# A crystal with a chosen volume per atom among crystals that contain bromine

The question is which of 12 crystals that contain bromine reaches a volume per atom of 23.16 Å³, within 0.70 Å³. Each candidate is calculated in turn, with PET-OMat-S in UPET. The table gives the known mean atomic mass of each candidate.

```
candidate   structure  mean atomic mass (u)
CsSnBr3          Pnma                    98
Au2BrCl          P3m1                   127
TiBrCl           Imma                    54
Cs2HgPbBr6     P4/mmm                   115
Y2MgP2Br2         R3m                    61
LiAuBr2          R-3m                    91
TlBr        CsCl type                   142
Rb2SrPbBr6     P2_1/c                    95
LiBr         wurtzite                    43
KBr         rock salt                    60
Co2PBr          P-6m2                    57
RbMnBr3      P6_3/mmc                    76
```

Earlier data on crystals that contain bromine: mean atomic mass and volume per atom mostly rise together. So a higher mean atomic mass points to a larger volume per atom. This guides the selection.

The search starts with Au2BrCl. Result: 27.58 Å³.

Too high. So the next candidate has a lower mean atomic mass. This is Cs2HgPbBr6, at 115 u. Result: 40.06 Å³.

The result for Cs2HgPbBr6 moved away from the target. This goes against the rule of thumb. So the mean atomic mass is not all that counts. The search goes on. With the result above the target, I go to a lower mean atomic mass and calculate TiBrCl (54 u). It gives 22.81 Å³.

This is the crystal we were looking for. No further candidate is needed.